I looked for the strain along [001] under uniaxial stress that brings the uniaxial stress of Nb3Au2 (I4/mmm) to −6.494 GPa, within 0.600 GPa, using PBEsol in GPAW 26.7.0. The calculations can only be done at -3, -1.5, +1.5 and +3 %. Any answer has to come from that set.

First run: −1.5 %, giving −3.187 GPa. The current value is too high, and more stretching needs more tensile stress. That makes −3 % the sensible next step. It gave −6.868 GPa. This one is inside the tolerance, which ends the search. Interpolated between the runs, the setting for exactly −6.494 GPa is about −2.85 %.